Setting the lattice parameter c of ZnHgS2 (P3m1) by way of the pressure

The target for ZnHgS2 (P3m1) is a lattice parameter c of 19.96 Å, within 0.01 Å. The setting to find is the pressure, and PET-OMat-S calculations in UPET are used for it. The choice is limited to 0, 1, 2 and 3 GPa. Settings in between can't be run.

A first run at 0 GPa comes out at 20.04 Å. So far the result is too high. We know that pressure usually shortens the lattice parameters. That points to 2 GPa, which gives 19.88 Å.

A linear estimate from the last two points puts the target near 1.0 GPa. We run the closest available setting, 1 GPa, and get 19.95 Å. This meets the target, and we stop.